Which of 12 films with (001) faces has an ionisation energy of 7.54 eV, to within 0.10 eV? To answer this, candidates are calculated one after another with r2SCAN, using VASP 6.6.1.

For each candidate, the mean nearest-neighbour distance has been determined in earlier calculations. These values are as follows.

| candidate | crystal structure | film | mean nearest-neighbour distance (Å) |
|---|---|---|---|
| NaBF4(001) | Cmcm | 13.8 Å | 1.548 |
| TiO2(001) | P2_1/c | 10.0 Å | 1.842 |
| YNbO4(001) | P2/c | 5.3 Å | 1.924 |
| CsI3(001) | Pnma | 15.1 Å | 3.153 |
| ZrO2(001) | P2_1/c | 7.8 Å | 2.003 |
| Na3SbS4(001) | I-43m | 14.2 Å | 2.558 |
| MgZnO2(001) | I4_1/amd | 4.3 Å | 2.102 |
| SiGeO4(001) | P2_1/c | 7.0 Å | 1.695 |
| BaGeO3(001) | P2_12_12_1 | 6.4 Å | 1.931 |
| YCrO3(001) | Pnma | 5.2 Å | 1.982 |
| SnSe(001) | rock salt | 9.0 Å | 2.898 |
| TaAlO4(001) | P2/c | 4.9 Å | 1.830 |

Among films with (001) faces, earlier results indicate that a larger mean nearest-neighbour distance mostly goes with a lower ionisation energy. The selection of candidates is guided accordingly.

1. The search started from ZrO2(001), for which the calculated ionisation energy is 7.43 eV.
2. Because the result is too low, a candidate with a smaller mean nearest-neighbour distance followed, namely YCrO3(001) with 1.982 Å. The calculated value is 4.73 eV.
3. For YCrO3(001), the rule of thumb did not hold: the result moved away from the target. Evidently more than the mean nearest-neighbour distance is involved, and the search proceeds. Since the value falls short of the target, the next candidate was chosen with a smaller mean nearest-neighbour distance. This is NaBF4(001), at 1.548 Å, and the result was 9.77 eV.
4. A linear estimate from the last two results suggests a mean nearest-neighbour distance of roughly 1.740 Å. The closest remaining candidate is SiGeO4(001), with 1.695 Å, whose calculation yielded 7.47 eV.

As this agrees with the target of 7.54 eV, the crystal in question is the one sought, found after four runs.